To locate the thickness of a film with (001) faces that brings the mean nearest-neighbour distance of CoSi (P2_13) to 2.2898 Å (tolerance 0.0010 Å), we carried out a series of PBE calculations with VASP 6.6.1. Calculations are available only at the following settings: 4.4, 6.6, 8.9 and 11.1 Å.

The first setting, 11.1 Å, gives a value of 2.3126 Å.
The first run used the extreme setting and returned a value that was too high. This left settings on a single side of it, of which 8.9 Å was tried next. The result was 2.3102 Å.
The direction was correct but the step too small, and a further run at 4.4 Å yields 2.2894 Å.
This agrees with the target of 2.2898 Å within the tolerance, and the search ends after three runs.